**A search over the biaxial strain in the (001) plane for a given density of Mg3ZnO4 (Cmmm)**

We wanted to find the biaxial strain in the (001) plane at which the density of Mg3ZnO4 (Cmmm) came to 4.372 g/cm³, within 0.010 g/cm³, and answered this with PBEsol calculations in VASP 6.6.1. Calculations were limited to the settings -1.2, 0, +1.2 and +2.4 %.

A first run was made at 0 %. It gave 4.450 g/cm³. Given a value that was too high, and given that stretching a crystal usually lowers its density, the search moved to +2.4 %. The calculation returned 4.294 g/cm³. Drawing a straight line through the last two results, we estimated the target at about +1.2 %. We ran at +1.2 %, the nearest available setting, and obtained 4.372 g/cm³. The value was within the tolerance of the target, which ended the search.